# Finding the pressure that gives LiGe2BiO6 (P4/mmm) the right minimum direct gap

Calculations with PBE+D3(BJ) in CP2K 2026.2 are used to track down the pressure at which the minimum direct gap of LiGe2BiO6 (P4/mmm) comes to 1.554 eV, allowing a margin of 0.040 eV. The geometry of each crystal came from an earlier relaxation with PBE, a method other than the one used for the values here. Because runs can only be performed at 0, 3, 6, 9 and 12 GPa, the question comes down to choosing among these settings.

To begin with, a run at 3 GPa gives 1.642 eV.

That is too high, but a single run does not reveal which way to go, so a second run follows at 9 GPa. It gives 2.032 eV.

The last step went the wrong way, so the next run is made on the other side, at 0 GPa. It gives 1.434 eV.

In the end no setting hits the mark. The neighbouring settings 0 GPa and 3 GPa give results that bracket the target of 1.554 eV, yet neither falls within the tolerance. The closer of the two is 3 GPa, at 1.642 eV, and a straight line between the two results would reach the target at roughly 1.7 GPa.